# Search among crystals that contain vanadium for a given formation energy

Which of 15 crystals that contain vanadium has a formation energy of -1.3497 eV/atom, within 0.1000 eV/atom? The formation energy is calculated with r2SCAN in the unnamed plane-wave code, one candidate at a time.

The mean atomic mass, already known, is listed for each candidate:

```
candidate   structure  mean atomic mass (u)
NbV2C            Cmcm                 51.70
TaVN2              Cm                 64.98
VCu2Ge         P4/mmm                 62.67
V2CrRh5          Amm2                 83.55
Ta2VN3          P-62m                 75.81
V2W3C5          P-6m2                 71.35
LaVO4          I4_1/a                 42.31
Nb3VN4           Imm2                 48.21
VWSi2Ge2         Amm2                 72.70
ZrVRu           P-62m                 81.08
VFeRu2        Heusler                 77.23
V3W5            Im-3m                134.00
Ca2VO4         I4/mmm                 27.87
TiVSiC            R3m                 34.73
Zr3VRu3Si2      P-62m                 76.00
```

Previous results show that, for crystals that contain vanadium, the mean atomic masses and formation energies mostly rise together: a higher mean atomic mass goes with a higher formation energy. The choice was made accordingly. The first candidate is Zr3VRu3Si2. Its formation energy comes out as -0.7712 eV/atom. This is too high, so a crystal with a lower mean atomic mass is taken next: VCu2Ge, with 62.67 u. It gives -0.0631 eV/atom. The result for VCu2Ge moved away from the target, against the rule of thumb. The mean atomic mass is therefore not all that counts. The search is continued. Since the result is too high, Ca2VO4 follows, its mean atomic mass being lower at 27.87 u. It gives -3.0628 eV/atom. The target corresponds, by a straight line through the two latest results, to a mean atomic mass of about 47.74 u. Nb3VN4 is closest at 48.21 u. It gives -1.2957 eV/atom. With this result the search ends, since this crystal is the one being looked for.